The question is at which strain along [100] under uniaxial stress the volume per atom of Al2SiO5 (P-1) reaches 9.045 Å³, within 0.006 Å³. Calculations with rigid-ion Morse in LAMMPS 22 Jul 2025 answer it. Each run must use one of the settings -2.4, -1.6, -0.8 and 0 %.

The search starts at -2.4 %. The value there is 8.970 Å³. The value so far is too low. It is known that stretching a crystal usually gives it more volume. The next setting is chosen on the side this points to. That setting is -0.8 %. It gives 9.048 Å³.

This is close enough to the target. No further runs are needed. The exact target of 9.045 Å³ corresponds to roughly -0.862 %. This follows from interpolation between the runs.